## Which share of As replaced by Sb gives AlAs (zinc blende) the wanted density

I looked for the share of As replaced by Sb that gives AlAs (zinc blende) a density of 4.108 g/cm³, allowing 0.030 g/cm³ either way. The calculations use LDA in CP2K. The available runs cover 0, 25, 50, 75 and 100 % and nothing in between.

At 100 % the result is 4.351 g/cm³. My first run used a setting at one end of the available range, and the value came out too high. That left only the settings on one side. I ran 75 % next, and it gave 4.247 g/cm³.

A straight line through the last two runs reaches the target at about 42 %. The nearest setting available is 50 %, which gives 4.121 g/cm³. That is close enough, so no further runs were needed.